# On the share of In replaced by Sc required for a given lattice parameter c of YAl2InN4 (P3m1)

The aim is to find the share of In replaced by Sc at which the lattice parameter c of YAl2InN4 (P3m1) equals 10.83 Å, within a tolerance of 0.02 Å. The calculations use PET-OMAD-S+D3(BJ) in UPET 0.3.1. The set of settings at which calculations were possible is limited to 0, 33.3, 66.7 and 100 %.

The starting point is 0 %, for which the calculation returns 10.90 Å. A value that is too high at an extreme setting leaves only one direction open. Accordingly, 66.7 % was examined next, and it gave 10.70 Å. A linear estimate from the last two runs places the target near 23 %. The closest setting that can be used is 33.3 %, and there the value is 10.83 Å. The target is thus reached within the tolerance, and the search ends here.